Tuning the ionisation energy of AlAs (zinc blende) through the thickness of a film with (110) faces

To find the thickness of a film with (110) faces at which AlAs (zinc blende) has an ionisation energy of 5.322 eV, within 0.002 eV, a series of PBE calculations was run in VASP. Only the settings 4.1, 10.1, 16.2 and 22.3 Å were available for the runs.

The first run, at 4.1 Å, gives 5.632 eV.
The opening run sat at one end of the available settings, and the value it produced was too high. The remaining candidates all lie on one side, so 16.2 Å comes next. Its result is 5.316 eV.
The runs at 4.1 Å and 16.2 Å lie on either side of the target, so 10.1 Å is calculated next. This gives 5.321 eV.
The value is close enough to the target, and the search ends after three runs.